Which of 11 crystals that contain boron has a maximum zone-centre phonon frequency without LO shift of 1238.89 cm⁻¹, within 30.00 cm⁻¹? You calculate the maximum zone-centre phonon frequency without LO shift for one candidate at a time with GFN1-xTB in tblite 0.8.0.

For each candidate we already know the mean nearest-neighbour distance from previous calculations, as the table shows.

```
candidate,structure,mean nearest-neighbour distance (Å)
FeB3N4,P-6m2,1.5310
Ga2InBAs4,Pm,2.2850
InB3P4,R3m,2.0308
B5SbAsP3,R3m,2.0047
B5SbAs2P2,Imm2,2.0296
BN,P-6m2,1.4462
B5P3N2,Imm2,1.7261
Al2GaInBAs5,R3m,2.3319
BAs,wurtzite,2.0366
InB5P6,P-62m,1.9439
GaB4P2N3,R3m,1.6807
```

We pick candidates with a simple rule that holds for crystals that contain boron: a larger mean nearest-neighbour distance usually comes with a lower maximum zone-centre phonon frequency without LO shift. You start with InB5P6, which gives 963.50 cm⁻¹. The result lies below the target. You move to a smaller mean nearest-neighbour distance and pick GaB4P2N3 (1.6807 Å), which yields 1032.93 cm⁻¹. Since the value falls short of the target, BN comes next, with a smaller mean nearest-neighbour distance of 1.4462 Å. It gives 1254.72 cm⁻¹. The value is close enough to 1238.89 cm⁻¹, so this crystal is the answer.